The aim is to find the pressure at which ZrTi3O8 (C2/m) has a mean nearest-neighbour distance of 1.951 Å, to within 0.001 Å. Calculations use PBE in CP2K 2026.2. Calculations can be done at 0, 3, 6 and 12 GPa only.

The first run, at 0 GPa, gives 1.975 Å. The current result is too high. It is known that pressure usually brings the atoms closer together. This points to 3 GPa, which gives 1.969 Å. From a straight line through the last two points, the target lies at about 12.0 GPa. The run at 12 GPa gives 1.951 Å. The result meets the target of 1.951 Å within the tolerance. The search ends after three runs.

All runs described above are listed here in order.

| pressure (GPa) | mean nearest-neighbour distance (Å) |
|---|---|
| 0 | 1.975 |
| 3 | 1.969 |
| 12 | 1.951 |